## Which strain along [111] under uniaxial stress gives SrTiO3 (cubic perovskite) the wanted band gap

Question: for which strain along [111] under uniaxial stress is the band gap of SrTiO3 (cubic perovskite) equal to 1.826 eV, within 0.004 eV? I settle it with calculations at the PBEsol level in Quantum ESPRESSO 7.5. Runs are only possible at 0, +0.8, +1.6 and +2.4 %.

The first run, at 0 %, gives 1.851 eV.

Starting from the extreme setting gave a value that is too high, so I move inward to +1.6 %. The result is 1.799 eV.

A linear estimate from the last two runs puts the target at about +0.77 %. I use the nearest setting, +0.8 %, and obtain 1.826 eV.

The result lies within the tolerance, and I end the search.

I collect all of these runs in the following table, in the order in which I made them.

| strain (%) | band gap (eV) |
|---|---|
| 0 | 1.851 |
| 1.6 | 1.799 |
| 0.8 | 1.826 |